Which of 16 films with (100) faces has a minimum direct gap of 4.69 eV, within 0.20 eV? The search answers this by calculating one candidate at a time with LDA in VASP. The table shows the mean nearest-neighbour distance for each candidate. These values were obtained in earlier calculations.

```
candidate        crystal structure    film  mean nearest-neighbour distance (Å)
GaIn2As3(100)                I-4m2   4.2 Å                               2.4827
Sc3Ga2N5(100)                 C2/m  13.9 Å                               2.0572
Bi2TeO2(100)                I4/mmm   3.9 Å                               2.2938
Ag2HgSiTe4(100)              I-42m  12.4 Å                               2.5817
Ga3SbAsP(100)                 Imm2   4.0 Å                               2.3591
SnSiO4(100)                P-42_1m   6.7 Å                               1.7806
LaLuO3(100)                   Pnma  11.8 Å                               2.1669
Sr2HfTiO6(100)                I4/m   5.5 Å                               1.9897
CO2(100)                  P4_12_12   6.0 Å                               1.2882
SiO2(100)                 P4_12_12   4.9 Å                               1.6233
TiSnO4(100)                  I-4m2   7.6 Å                               1.9028
Li3ICl2(100)                I4/mmm   7.8 Å                               2.4538
HfGeO4(100)                   Cmmm   9.7 Å                               1.8898
Zn4CdSe5(100)                I-4m2   8.0 Å                               2.3965
Li2HfO3(100)                  C2/m  14.0 Å                               1.9726
SnO2(100)                 I4_1/amd   8.0 Å                               1.9980
```

Within films with (100) faces, the minimum direct gap is mostly smaller where the mean nearest-neighbour distance is larger. This rule from earlier results directs the search.

The search starts with LaLuO3(100). The result is 3.35 eV.

The value is below the target. The next candidate should have a smaller mean nearest-neighbour distance. HfGeO4(100) has 1.8898 Å, and it gives 0.77 eV.

The value for HfGeO4(100) moved away from the target. This shows that the mean nearest-neighbour distance is only part of the picture. The search proceeds. Because the value is too low, the search turns to CO2(100), which has a smaller mean nearest-neighbour distance (1.2882 Å). The calculation gives 4.59 eV.

The target of 4.69 eV is reached within the tolerance. This crystal is the answer, found after three runs.